# Tuning the mean nearest-neighbour distance of TiTaNbRu3 (Pmm2) through the pressure

To find the pressure at which TiTaNbRu3 (Pmm2) has a mean nearest-neighbour distance of 2.629 Å, within 0.001 Å, a series of PBEsol calculations was run in the unnamed plane-wave code. Only the settings 0, 2, 4 and 8 GPa were available for the runs.

The first run, at 4 GPa, gives 2.641 Å. At this point the result is too high. It is known that pressure usually brings the atoms closer together. This points the search toward 8 GPa, where the value is 2.629 Å. The value is close enough to the target, and the search ends after two runs.